Finding the strain along [110] under uniaxial stress that sets the density of SrTiO3 (cubic perovskite)

Goal: find the strain along [110] under uniaxial stress that gives SrTiO3 (cubic perovskite) a density of 4.99 g/cm³, to within 0.01 g/cm³. Each run is a rigid-ion Morse calculation in LAMMPS 22 Jul 2025. The available settings are -2.4, -1.2, 0, +1.2 and +2.4 %. No other settings can be run.

The first run, at +1.2 %, gives 5.02 g/cm³. The current value is too high, and stretching a crystal usually lowers its density. We therefore try +2.4 % and get 4.99 g/cm³. The result meets the tolerance. We stop here.